## Finding the biaxial strain in the (100) plane at which Si3Ge5 (Pmm2) reaches a target volume per atom

Calculations with PET-OMat-S in UPET are used to determine the biaxial strain in the (100) plane at which the volume per atom of Si3Ge5 (Pmm2) equals 21.847 Å³, within a tolerance of 0.050 Å³. Calculations can be carried out only at the following settings: -1.5, -0.75, 0, +0.75 and +1.5 %.

Starting at +1.5 %, the value comes out as 22.923 Å³. It is known that stretching a crystal usually gives it more volume. With the present value too high, the search therefore continues with +0.75 %, and the result is 22.649 Å³. According to a straight line through the last two points, the target lies at roughly -1.45 %. At -1.5 %, the nearest available setting, the value is 21.873 Å³. Since this is within the tolerance, the search is complete.